# Selecting one of the crystals that contain nitrogen by its band gap

To find a band gap of 2.3 eV, within 0.1 eV, among 10 crystals that contain nitrogen, I ran LAK calculations in VASP 6.6.1 for one candidate after another. The geometries used here come from an earlier relaxation with PBE.

The candidates and their known mean atomic masses are as follows.

| candidate | structure | mean atomic mass (u) |
|---|---|---|
| TiMoN2 | P6_3/mmc | 42.96 |
| TaCr5N6 | P-6m2 | 43.75 |
| AlGa2In3N6 | P3m1 | 49.58 |
| Al3Ga3AsN5 | Cm | 36.26 |
| ScAl2InN4 | R-3m | 33.72 |
| HfCrN2 | P4/mmm | 64.62 |
| AlGa3In2N6 | Cm | 45.82 |
| AlB3N4 | R3m | 14.43 |
| NbV2N3 | P-6m2 | 39.47 |
| Sc2Al2GaInN6 | C2 | 34.37 |

Earlier results for crystals that contain nitrogen show that those with a higher mean atomic mass mostly have a smaller band gap, and this is used to guide the choice of candidates.

Starting with NbV2N3, the result is 0.0 eV. That is too low, so the next candidate should have a lower mean atomic mass: AlB3N4, at 14.43 u. It gave 3.9 eV. The value is too high. Moving to a higher mean atomic mass, the next candidate was ScAl2InN4, with 33.72 u, and it gave 2.2 eV. The result agrees with 2.3 eV, which identifies this crystal as the one sought.